## The volume per atom of Zn3Cd3SeS5 (P3m1) as a function of strain along [11-20] under uniaxial stress

Using PBEsol in VASP, we looked for the strain along [11-20] under uniaxial stress at which the volume per atom of Zn3Cd3SeS5 (P3m1) comes to 22.678 Å³, allowing a deviation of 0.010 Å³. The available runs are restricted to 0, +1, +2 and +3 %, and intermediate settings were not computed.

At 0 %, the starting point, the result is 22.470 Å³. The value so far is too low, and since stretching a crystal usually gives it more volume, the next run moved to +1 %, which gave 22.546 Å³. From a straight line through the two latest points, the target should lie at about +2.7 %. The closest setting, +3 %, gives 22.679 Å³. The result falls within the tolerance, so no further runs are needed. In total the search took three runs.